# Setting the lattice parameter c of GeC (P-6m2) by share of Ge replaced by Si

At which share of Ge replaced by Si does the lattice parameter c of GeC (P-6m2) reach 5.48 Å, within 0.01 Å? PBEsol calculations in Quantum ESPRESSO are used to find out. Runs are available only at 0, 16.7, 50, 83.3 and 100 %.

The search starts at 50 %, where the value is 5.43 Å.

The value falls short of the target. With a single point the direction is unknown, so the next run is at 16.7 %, giving 5.48 Å. The value falls inside the tolerance, and the search ends here.